For Ga6InSb7 (Imm2), the question is which strain along [010] under uniaxial stress gives a mean nearest-neighbour distance of 2.7034 Å within 0.0006 Å. It is answered with MACE-MPA-0 calculations, run in MACE 0.3.16. Calculations can be run only at the settings -0.75, 0, +0.75 and +1.5 %, so the answer has to be taken from among these values.

The first run, at 0 %, gives 2.6967 Å. Here the value is too low, and stretching a crystal usually moves its atoms apart. This points to +1.5 % as the next setting, which yields 2.7034 Å. Since this falls within the tolerance, the search is complete after two runs.